**Adjustment of pressure to reach the required minimum optical phonon frequency of Al2CoRu (P4/mmm)**

For Al2CoRu (P4/mmm), the pressure is varied until the minimum optical phonon frequency equals 186 cm⁻¹ within 1 cm⁻¹. Each run is a PBEsol calculation in CP2K. The set of permitted settings is 0, 3, 6 and 9 GPa. Runs outside this set are not possible.

Run 1 at 0 GPa: 183 cm⁻¹. The extreme setting used first gave a value below the target, so the search continues on one side only, with 3 GPa. The result is 188 cm⁻¹. The results for the adjacent settings 0 GPa and 3 GPa enclose 186 cm⁻¹, yet each lies outside the tolerance. The closest result belongs to 3 GPa and amounts to 188 cm⁻¹. Joining the two results by a straight line gives an estimate of about 1.8 GPa for the target.